Target minimum direct gap for Zn2TeS (P-4m2): a search over biaxial strain in the (001) plane

Using Quantum ESPRESSO 7.5 with PBEsol, the search determines the biaxial strain in the (001) plane at which the minimum direct gap of Zn2TeS (P-4m2) equals 0.849 eV, within a tolerance of 0.004 eV. The available settings are -3, -2, -1 and 0 %, and runs at any other setting are not possible.

The search begins at 0 %, where the calculation gives 0.874 eV. With the starting setting at the edge of what is available and its result above the target, the search can only proceed in one direction. It moves to -1 %, where the calculation returns 0.849 eV. This meets the target within the allowed tolerance, and the search ends with two runs in total.